Among crystals that contain lead: finding a crystal with a given formation energy

The question was which of 9 crystals that contain lead had a formation energy of -2.68 eV/atom, within 0.07 eV/atom. We calculated the formation energy one candidate at a time, with SevenNet-l3i5 in SevenNet 0.13.0. The mean atomic mass did not need calculating. It was known for all candidates, as follows.

```
candidate                  mean atomic mass (u)
HfNbPb2O6 (R3m)                           78.18
Ba2TiPbO6 (P4/mmm)                        62.57
TiRuPb2O6 (I4/m)                          65.93
SrZr3Pb2O9 (P4/mmm)                       61.31
AgPbOF (P4/nmm)                           87.52
CdFePtPb (P4mm)                          142.63
SnPbO3 (cubic perovskite)                 74.78
SrHf2PbO6 (Fm-3m)                         74.78
Li2Nb2PbO7 (I4/mmm)                       43.24
```

Earlier results for crystals that contain lead showed a pattern. Those with a higher mean atomic mass mostly had a higher formation energy. This guided the choice. A first calculation on Ba2TiPbO6 gave a formation energy of -2.37 eV/atom. The result was above the target. We chose SrZr3Pb2O9, whose mean atomic mass was lower at 61.31 u. It gave -2.65 eV/atom. That was within the tolerance, so this crystal was the one sought. No more crystals were tried.